Locating the biaxial strain in the (001) plane at which NaCl (rock salt) reaches a target band gap

For NaCl (rock salt), we search for the biaxial strain in the (001) plane that brings the band gap to 6.55 eV within 0.01 eV. Each run is an HSE06 calculation in VASP. The crystal structures had been relaxed with PBEsol before these calculations. We can run the calculation at -1.5, -0.75, 0, +0.75 and +1.5 %, and at no other setting.

The first run, at 0 %, gives 6.61 eV. Too high so far. We need a second point to see the trend, and a run at +1.5 % gives 6.50 eV. Following a straight line through the last two runs leads to roughly +0.82 %. The closest available setting, +0.75 %, yields 6.55 eV. That is close enough to the target of 6.55 eV, and the search stops after three runs.